## Finding the biaxial strain in the (001) plane that gives La2Lu2N3F3 (Pm) a chosen in-plane stress

We want to find the biaxial strain in the (001) plane at which La2Lu2N3F3 (Pm) has an in-plane stress of 2.43 GPa, give or take 0.30 GPa. To do so, we run calculations with PBEsol in VASP. It helps to keep in mind that the calculations cover just -2, -1, +1 and +2 %, and nothing beyond these settings.

We begin at -1 %, which gives -1.72 GPa. With the current result too low, physics offers a clear hint: more stretching needs more tensile stress. Following that hint, the search moves to +2 %, which gives 3.15 GPa. One of the runs at -1 % and +2 % is above the target and the other below it. A run at +1 %, in between, gives 1.63 GPa. The search ends without a match. Between +1 % and +2 %, which sit next to each other among the available settings, the result passes through 2.43 GPa, but neither run lands close enough. Of the two, +2 % comes nearest, at 3.15 GPa. Interpolating in a straight line suggests the target would be reached at about +1.5 %.